The question addressed here is what strain along a shortest lattice vector under uniaxial stress gives GeSnSe2S2 (single layer) an ionisation energy of 5.679 eV, to within 0.020 eV. Each step is a calculation with PBEsol, carried out in ABINIT 10.8.3. The available settings are limited to -2, -1, 0, +1 and +2 %.

The search begins at 0 %, which yields 5.787 eV.

Being too high, the first result leaves the direction open. A second run at -1 % returns 5.686 eV.

The value is accepted, being within the tolerance, and the search ends.